**Target minimum direct gap in crystals that contain iron**

This search looks for a minimum direct gap of 0.887 eV, within 0.020 eV, among 10 crystals that contain iron. Each candidate is calculated in turn, using LDA in VASP 6.6.1.

Earlier calculations provide the volume per atom for all candidates, as listed here.

```
candidate  structure  volume per atom (Å³)
FeRuS4          P2/m                  13.9
Sr2FeI6        Fm-3m                  31.6
FeAs2           Pnnm                  14.4
FeSe2           Pnnm                  15.6
CeFe4P12        Im-3                  13.3
FeRuSe4         P2/m                  16.7
Ba2FeI6        Fm-3m                  32.4
CaMgFeH6       F-43m                   7.9
FeAsS         P2_1/c                  13.6
Fe3RuC4           R3                   8.6
```

Earlier results for crystals that contain iron show that those with a larger volume per atom mostly have a smaller minimum direct gap. This guides the choice.

Candidate 1 is CaMgFeH6, with a result of 1.480 eV.

This is too high. So a crystal with a larger volume per atom is next: FeRuSe4, with 16.7 Å³. It gives 0.797 eV.

By a straight line through the last two points, the target lies at a volume per atom near 15.5 Å³. We pick FeSe2, with 15.6 Å³. It gives 0.889 eV.

This is the one that was looked for. The search stops after three runs.